**Matching a wanted volume per atom among crystals that contain indium**

Which of 13 crystals that contain indium has a volume per atom of 12.356 Å³, within 0.800 Å³? We calculate the volume per atom of one candidate at a time with MACE-MPA-0 in MACE.

Below, each candidate appears with its known mean atomic mass.

| candidate | mean atomic mass (u) |
|---|---|
| YSc3In2P2N4 (C2/m) | 47.6 |
| YAlInN3 (P4mm) | 45.5 |
| AlIn3As4 (Cm) | 83.9 |
| Mn6InGeC2 (P4/mmm) | 54.1 |
| InCu7O4 (C2/m) | 52.0 |
| Ga2In3As5 (R3m) | 85.9 |
| Al3In2Sb5 (R3m) | 91.9 |
| Al3In3Bi2SbAs3 (Cm) | 99.2 |
| NbInPb2O6 (P4/mmm) | 71.8 |
| GaIn2Sb2As (P3m1) | 103.0 |
| YGaIn2N4 (Pm) | 55.5 |
| In2Se3 (Pnma) | 93.3 |
| ScGa2InO6 (R3) | 39.5 |

The search draws on a trend in earlier results for crystals that contain indium. Those with a higher mean atomic mass mostly show a larger volume per atom.

Al3In3Bi2SbAs3 goes first, with a volume per atom of 30.332 Å³.

Too high. We turn to Mn6InGeC2, whose mean atomic mass is lower at 54.1 u, and obtain 12.065 Å³.

With that, the search finds its crystal and ends.